At which pressure does the lattice parameter b of Sc3V3Bi2 (Amm2) reach 6.1899 Å, within 0.0050 Å? This is answered with PET-OMat-S calculations in UPET 0.3.1. The available settings are limited to 0, 0.5, 1 and 2 GPa.

At 0 GPa the result is 6.2820 Å. Current result: too high. Because pressure usually shortens the lattice parameters, the search moves to 1 GPa. Result: 6.2359 Å. From a straight line through the two latest results, the target is expected near 2.00 GPa. At 2 GPa, the nearest setting available, the result is 6.1906 Å. The target is 6.1899 Å, and this result is within tolerance. The search ends after three runs.